We search 13 crystals of four elements for a formation energy of -0.591 eV/atom within 0.090 eV/atom. The formation energy of each candidate is calculated separately with r2SCAN in VASP. For each candidate, the mean nearest-neighbour distance has been calculated before. These values are summarised in the table that follows.

```
candidate    structure  mean nearest-neighbour distance (Å)
Sr2TaFeO6       P4/mmm                                 2.11
HfSiSn2O8         Pmmm                                 1.95
Zr2HfNiSi4          Pm                                 2.48
ScInCd2O5     P6_3/mmc                                 2.15
CsNaGe2Br6          Pm                                 2.66
SrAlSnH           P3m1                                 2.19
InAuPdBi         F-43m                                 3.03
Hf2Zn2GeO8        C2/m                                 1.96
ZrTiWC2            R3m                                 2.17
Ti2TaWSi4         Pmm2                                 2.61
Mg3ZnW4N8         C2/m                                 2.13
Y2GaInS6         P-6m2                                 2.53
Cs2Cd2Br5Cl     I4/mmm                                 2.95
```

For crystals of four elements, earlier results link the mean nearest-neighbour distance to the formation energy. Those with a larger mean nearest-neighbour distance mostly have a higher formation energy. The search makes use of this trend.

1. For Mg3ZnW4N8, the first candidate, the formation energy is -0.940 eV/atom.
2. The result is below the target. A larger mean nearest-neighbour distance is chosen next: SrAlSnH, with 2.19 Å, which gives -0.549 eV/atom.

This crystal meets the target within the tolerance. The search is complete.